# Searching crystals of space group C2/m for a target density

Among 13 crystals of space group C2/m, we want one whose density comes to 4.32 g/cm³, within 0.20 g/cm³. Calculations run one candidate at a time with PBEsol in GPAW. For every candidate, the mean atomic mass is known in advance. Here they are:

| candidate | mean atomic mass (u) |
|---|---|
| Pt3Se4S2 | 107.2 |
| Hf4ZnAl6Ag | 87.4 |
| Si2GeC3 | 27.5 |
| VMnSi4 | 36.4 |
| AlCu | 45.3 |
| CaBAs | 41.9 |
| Co3Ni2Si10 | 38.3 |
| NaGa8Ag | 68.9 |
| KTlO | 86.5 |
| NiCu3Ag2 | 77.5 |
| Sn4Te2SeS | 105.1 |
| BaSr3F8 | 46.0 |
| Li2ScBiS4 | 49.5 |

Earlier results for crystals of space group C2/m show that those with a higher mean atomic mass mostly have a higher density, which helps choose where to look next. The search begins with Pt3Se4S2. Its density is 9.31 g/cm³. Being too high, this points towards a lower mean atomic mass. The candidate CaBAs, with a mean atomic mass of 41.9 u, gives 3.39 g/cm³. The linear estimate from the last two results is a mean atomic mass of about 52.2 u. We take Li2ScBiS4, at 49.5 u the nearest one left, and get 4.28 g/cm³. That fits the target of 4.32 g/cm³, so this crystal is the answer.